The question is which strain along [0001] under uniaxial stress brings the mean nearest-neighbour distance of WMoN2 (P-3m1) to 2.189 Å, within 0.001 Å. Runs with PBE in VASP are used to find it. The available runs cover the settings 0, +0.5, +1 and +1.5 %. No other setting can be run.

The initial setting is 0 %. It gives 2.186 Å.

It is known that stretching a crystal usually moves its atoms apart. With the current value too low, this fixes the side on which the next setting lies. The run at +1 % gave 2.192 Å.

A straight line through the last two runs reaches the target at about +0.50 %. The nearest available setting is +0.5 %, which gives 2.189 Å.

The result meets the target of 2.189 Å within the tolerance. No further run is needed, and the search ends after three runs.